# A target mean nearest-neighbour distance among crystals of space group P4/nmm that contain bismuth

Which of 11 crystals of space group P4/nmm that contain bismuth has a mean nearest-neighbour distance of 3.07 Å, within 0.03 Å, is determined by calculating the mean nearest-neighbour distance for one candidate at a time with LDA in CP2K 2026.2.

Known values of mean atomic mass for all candidates are given in the following table.

| candidate | mean atomic mass (u) |
|---|---|
| LaBiS2O | 86 |
| InBi | 162 |
| BiOF | 81 |
| BiIO | 117 |
| NiBBiN | 73 |
| KMgBi | 91 |
| Bi2Te | 182 |
| CuBiSeO | 92 |
| BiClO | 87 |
| RbMnBi | 116 |
| BiBrO | 102 |

Earlier results for crystals of space group P4/nmm that contain bismuth show that those with a higher mean atomic mass mostly have a larger mean nearest-neighbour distance. For crystals of space group P4/nmm that contain bismuth, this is used to guide the choice.

The first candidate is BiClO, with a calculated mean nearest-neighbour distance of 2.56 Å. A higher mean atomic mass is sought because the last value is too low. The candidate BiIO (117 u) is taken and gives 2.67 Å. With the result too low, InBi is calculated next, as its mean atomic mass of 162 u is higher. The value obtained is 3.07 Å. This is the crystal that was looked for. The search is concluded after three runs.